### Choosing pressure to set the mean nearest-neighbour distance of Zr2TiPb3O9 (Cmmm)

Using r2SCAN in VASP 6.6.1, I look for the pressure at which Zr2TiPb3O9 (Cmmm) reaches a mean nearest-neighbour distance of 2.1178 Å, within 0.0010 Å. The settings I can compute are limited to 0, 3, 6 and 12 GPa.

At 3 GPa, the result is 2.1096 Å. So far the result is too low. Because pressure usually brings the atoms closer together, the next run used 0 GPa. It gives 2.1174 Å. It matches the target of 2.1178 Å within the tolerance. Search complete.